Searching crystals that contain copper for a target maximum zone-centre phonon frequency without LO shift

Which of 13 crystals that contain copper has a maximum zone-centre phonon frequency without LO shift of 248.7 cm⁻¹, within 20.0 cm⁻¹? We calculate the maximum zone-centre phonon frequency without LO shift one candidate at a time with PBEsol in the unnamed code.

From earlier calculations we already know the mean nearest-neighbour distance of each candidate:

| candidate | mean nearest-neighbour distance (Å) |
|---|---|
| SrCuAgGe2 (I-4m2) | 2.685 |
| Al2Ni3Cu (P4/mmm) | 2.446 |
| ScCuTe2 (I-42d) | 2.624 |
| CuAu5Sn6 (P-3m1) | 2.746 |
| CuAg2PS4 (I-4) | 2.210 |
| TiCu2Mo (P4mm) | 2.587 |
| Al3Cu2Ru (P4/mmm) | 2.554 |
| Na2LiCuSe2 (P-6m2) | 2.628 |
| SrCu2N2 (P2/m) | 2.026 |
| In2Cu2SnSb (P-4m2) | 2.750 |
| AlCu2BS4 (I-4) | 2.061 |
| InCu7O4 (C2/m) | 1.877 |
| CaCu2 (I4/mmm) | 2.607 |

Earlier results give us a hint for crystals that contain copper. Those whose mean nearest-neighbour distance is larger mostly have a maximum zone-centre phonon frequency without LO shift that is lower, so we pick candidates with that in mind.

1. First up is CaCu2. Its maximum zone-centre phonon frequency without LO shift is 217.7 cm⁻¹.
2. Since the result is below the target, we pick a crystal with a smaller mean nearest-neighbour distance, namely TiCu2Mo (2.587 Å). It gives 244.9 cm⁻¹.

With this result within the tolerance, we have found our crystal after two runs in total.